Formation energy of crystals that contain oxygen: locating a target value

Search among 15 crystals that contain oxygen for a formation energy of −2.29 eV/atom, within 0.09 eV/atom. Each candidate is calculated separately with PBEsol+D3(BJ), using GPAW. The table gives the volume per atom of the candidates, taken from earlier calculations.

```json
[
  {"candidate": "Li2MgGeO4", "structure": "C2/m", "volume per atom (Å³)": 8.624},
  {"candidate": "Ba2NaBrO6", "structure": "Fm-3m", "volume per atom (Å³)": 13.365},
  {"candidate": "Na3Li5O4", "structure": "P-43m", "volume per atom (Å³)": 10.216},
  {"candidate": "Li2CdGeO4", "structure": "C2/m", "volume per atom (Å³)": 9.901},
  {"candidate": "Ag3IO", "structure": "Pm-3m", "volume per atom (Å³)": 18.111},
  {"candidate": "Li2ZnGeO4", "structure": "C2/m", "volume per atom (Å³)": 8.738},
  {"candidate": "SrAgO2", "structure": "P4/mmm", "volume per atom (Å³)": 14.120},
  {"candidate": "KGaSO", "structure": "Pmm2", "volume per atom (Å³)": 19.968},
  {"candidate": "CdSnO2", "structure": "I4mm", "volume per atom (Å³)": 17.414},
  {"candidate": "SiO2", "structure": "Fd-3m", "volume per atom (Å³)": 17.311},
  {"candidate": "AlHO2", "structure": "Pmmn", "volume per atom (Å³)": 7.774},
  {"candidate": "Ba2LiBrO6", "structure": "Fm-3m", "volume per atom (Å³)": 12.690},
  {"candidate": "Cu3IO", "structure": "Pm-3m", "volume per atom (Å³)": 13.956},
  {"candidate": "AlGaIn2O6", "structure": "R3", "volume per atom (Å³)": 10.769},
  {"candidate": "KBa2BrO6", "structure": "Fm-3m", "volume per atom (Å³)": 14.563}
]
```

For crystals that contain oxygen, earlier results indicate that the formation energy is mostly higher where the volume per atom is larger. The choice of candidates follows this trend. For Cu3IO, the first candidate, the calculated formation energy is −0.08 eV/atom. Since the value exceeds the target, we move to a smaller volume per atom and take AlHO2, whose volume per atom is 7.774 Å³. The result is −2.34 eV/atom. The tolerance is met, and the search ends with this crystal.